Target: lattice parameter c of CaZn2P2 (P-3m1) equal to 6.321 Å (tolerance 0.020 Å). Varied: pressure. Method: PET-MAD-S 1.6+D3(BJ), UPET 0.3.1. Runs exist for 0, 5, 10 and 20 GPa only. Other settings are not covered.

The search starts at 10 GPa, which gives 6.490 Å. The current value is too high. Since pressure usually shortens the lattice parameters, the next setting is 20 GPa, which gives 6.307 Å. This value meets the target within the tolerance, and the search is finished after two runs. Interpolation between runs places exactly 6.321 Å at about 19.23 GPa.